We require a crystal, from 14 crystals of space group Amm2 that contain arsenic, whose maximum zone-centre phonon frequency without LO shift is 236.65 cm⁻¹ (tolerance 5.00 cm⁻¹). Each candidate is calculated in turn with tblite at the GFN1-xTB level. The table below lists the mean nearest-neighbour distance of every candidate, as obtained in earlier calculations.

```
candidate   mean nearest-neighbour distance (Å)
Al4As3P                                    2.39
Ga4SbAs2P                                  2.48
In4SbAs2P                                  2.63
AlB5As6                                    1.97
GaAl3As4                                   2.43
AlGa3SbAs3                                 2.50
Al8As5P3                                   2.39
Al4AsP3                                    2.39
Al4SbAs2P                                  2.40
In4AsP3                                    2.59
Ga3InAs4                                   2.49
In8As5P3                                   2.60
Ga4SbAsP2                                  2.48
In4SbAsP2                                  2.62
```

The selection draws on earlier results for crystals of space group Amm2 that contain arsenic, in which a larger mean nearest-neighbour distance has mostly been accompanied by a lower maximum zone-centre phonon frequency without LO shift. The first calculation, for GaAl3As4, yields 343.87 cm⁻¹. Being too high, this points towards a larger mean nearest-neighbour distance. The candidate Ga3InAs4, with a mean nearest-neighbour distance of 2.49 Å, gives 234.81 cm⁻¹. This is the crystal sought, and the search ends after two runs.